**Finding the biaxial strain in the (0001) plane that gives TiTaC2 (R3m) a target density**

This search asks at which biaxial strain in the (0001) plane the density of TiTaC2 (R3m) reaches 7.598 g/cm³, within 0.020 g/cm³. PBE calculations in VASP answer it. For this question, the data set offers runs at -2, -1, 0, +1 and +2 % and nowhere else.

The first run, at -2 %, gives 7.838 g/cm³. Because the value is too high and stretching a crystal usually lowers its density, the search chooses 0 % next. That run returns 7.668 g/cm³. Drawing a straight line through the last two results, we expect the target at about +0.8 %. The run at +1 %, the nearest option, yields 7.588 g/cm³. That matches the target of 7.598 g/cm³ within the tolerance, and the search ends after three runs.